# Finding a match in minimum direct gap among crystals that contain arsenic

Among 10 crystals that contain arsenic, I looked for one with a minimum direct gap of 0.697 eV, give or take 0.100 eV. Each candidate was calculated separately with BLYP in SIESTA 5.4.2. Before these calculations, the structures had been relaxed with PBE, which is another method.

Known mean atomic mass for all candidates:

| candidate | mean atomic mass (u) |
|---|---|
| Rb3As5O9 (P31m) | 45.6 |
| LaAsO3 (P2_1/m) | 52.4 |
| As2Te3 (C2/m) | 106.5 |
| Al2Ga3AsP4 (R3m) | 46.2 |
| K3As5O9 (P31m) | 37.4 |
| Tl3As5O9 (P31m) | 66.6 |
| Ga5InAsP5 (P3m1) | 57.8 |
| Ga2InAsP2 (Imm2) | 65.2 |
| Cs3As5O9 (P31m) | 54.0 |
| Al4GaAs4P (R3m) | 50.8 |

What helps here is that, in earlier results for crystals that contain arsenic, a higher mean atomic mass has mostly come with a smaller minimum direct gap. So the mean atomic mass can guide which one to check.

I started with Rb3As5O9, which gives 3.164 eV. That's too high, so next is a crystal with a higher mean atomic mass: Ga2InAsP2, at 65.2 u. It gives 0.466 eV. Since the result is below the target, I picked a crystal with a lower mean atomic mass, Ga5InAsP5 with 57.8 u, and got 0.740 eV. It's within the tolerance, so this is the one. Total: three runs.